## Finding the strain along [110] under uniaxial stress at which Ca2ZnN2 (I4/mmm) reaches a target uniaxial stress

The strain along [110] under uniaxial stress is sought at which the uniaxial stress of Ca2ZnN2 (I4/mmm) reaches -1.9 GPa, within 0.3 GPa. This is answered by calculations with optB88-vdW in VASP 6.6.1. Available settings: -2.4, -1.2, +1.2 and +2.4 %. No other settings can be run.

A first run at -2.4 % gives -3.9 GPa. +1.2 % is chosen next. The reason is that the current value is too low and more stretching needs more tensile stress. The run at +1.2 % gives 1.6 GPa. A straight line through the last two runs reaches the target at about -1.1 %. The nearest available setting is -1.2 %. It gives -1.8 GPa. This is within the tolerance, and the search ends.